To find the share of Mo replaced by Ag at which MoP2 (Cmc2_1) has a lattice parameter a of 3.1248 Å (within 0.0030 Å), I ran a series of HISS calculations with the unnamed code. The calculations can only be done at 0, 8.33, 12.5 and 25 %, not at values in between.

The first run, at 25 %, gives 3.1981 Å. The first run used the setting at the very end of the range, and its result was too high, so the search continued with the settings on the only side left, beginning with 8.33 %. It gave 3.1333 Å. The direction was right, but the step was too small. Going further, to 0 %, yields 3.1261 Å. That falls within the tolerance, so no further runs are needed.